**The strain along [100] under uniaxial stress that gives CoNiPt (Imm2) a chosen volume per atom**

At which strain along [100] under uniaxial stress does the volume per atom of CoNiPt (Imm2) reach 12.15 Å³? A deviation of 0.01 Å³ is allowed. The runs use PBEsol in VASP. The settings at which a calculation may be performed are restricted to -0.75, 0, +0.75 and +1.5 %.

The first result is 12.11 Å³. It comes from the run at 0 %. So far the result was too low. It is known that stretching a crystal usually gives it more volume. That pointed to +1.5 % as the next setting. The run gave 12.18 Å³.

Draw a straight line through the last two results. It meets the target near +0.86 %. The closest setting is +0.75 %, which gives 12.14 Å³. This result is within the tolerance. In total the search used three runs.

The next table gathers the runs. Each row is one run, in the order it was made.

```
strain (%)	volume per atom (Å³)
0	12.11
1.5	12.18
0.75	12.14
```